The task is to find, among 10 crystals that contain nitrogen, one with an elastic constant C33 of 863.7 GPa within 30.0 GPa. Candidates are calculated one by one with PBEsol in the unnamed plane-wave code. Earlier calculations give the volume per atom of each candidate:

```
candidate	structure	volume per atom (Å³)
Sc4AlN5	I4/m	10.65
HfNb3N4	P-6m2	10.66
VMo2N3	R32	9.40
Sr6GeSN2	P4/mmm	25.83
Nb5C2N3	P-6m2	10.89
ZrTaCN	P4/mmm	11.43
Ga2SbAsN2	P3m1	17.09
ZrTaNb2N4	P4mm	10.80
TaMo2CN2	P3m1	10.27
HfMoN2	P312	10.69
```

Among crystals that contain nitrogen, a larger volume per atom has mostly gone with a lower elastic constant C33 in earlier results, and the search uses this as a guide.

The calculation for Sc4AlN5 comes first and yields 408.3 GPa. Too low, so the search moves to a smaller volume per atom. The choice is VMo2N3, with 9.40 Å³, which gives 851.3 GPa. Its result meets the target of 863.7 GPa within the tolerance, and the search among the crystals ends.